# Finding the biaxial strain in the (001) plane that gives Al2AsP (P-4m2) its wanted minimum direct gap

For Al2AsP (P-4m2), we search for the biaxial strain in the (001) plane that brings the minimum direct gap to 0.937 eV, within 0.020 eV. Each run uses PBEsol in GPAW 26.7.0. The available runs use 0, +1.5, +3 and +4.5 %, and nothing lies in between.

At 0 %, the first calculation yields 1.335 eV.

The search starts at the end of the available range, but the value there is too high. As a result, every remaining candidate lies on one side, and +1.5 % comes next. It yields 1.212 eV.

The last two runs, joined by a straight line, point to about +4.9 %. At +4.5 %, the nearest available setting, we find 0.924 eV.

That is close enough to the target of 0.937 eV, and the search ends here.